Among 13 crystals that contain gallium, one with a maximum atomic spin moment of 2.451 μB, within 0.100 μB, was sought. The maximum atomic spin moment was calculated for one candidate at a time with the unnamed plane-wave code at the PBEsol level.

For each candidate, the density of states near the Fermi level was determined in earlier calculations. These values are listed in the following table.

```
candidate,structure,DOS within 0.2 eV of the Fermi level (states/eV per atom)
EuGaO3,C2/m,0.88
Mn3Ga,Pm-3n,1.43
YMnGa,P4/nmm,0.91
Mn3Ga,Fm-3m,1.05
GaFeCo2,Heusler,0.29
MnGaNi2,I4/mmm,0.45
MnGaCo2,Heusler,0.54
Mn2GaAgTe4,I-42m,0.20
GaFe2BiO6,R3,0.49
Ca2GaOsO6,Fm-3m,0.33
AlGaFe3,R-3m,0.72
Mn2GaCo4Si,R-3m,0.38
Mn3Ga,P6_3/mmc,1.50
```

The selection is guided by earlier results for crystals that contain gallium, in which a higher density of states near the Fermi level mostly went with a smaller maximum atomic spin moment.

The calculations began with EuGaO3, whose maximum atomic spin moment came out as 5.962 μB. The value exceeds the target. Accordingly, Mn3Ga (Pm-3n), whose density of states near the Fermi level is higher at 1.43 states/eV per atom, was calculated next and yielded 0.293 μB. A result below the target was obtained, so YMnGa was selected, having a lower density of states near the Fermi level of 0.91 states/eV per atom. The calculation gave 2.413 μB. This crystal meets the tolerance and is recorded as the result of the search, which required three runs.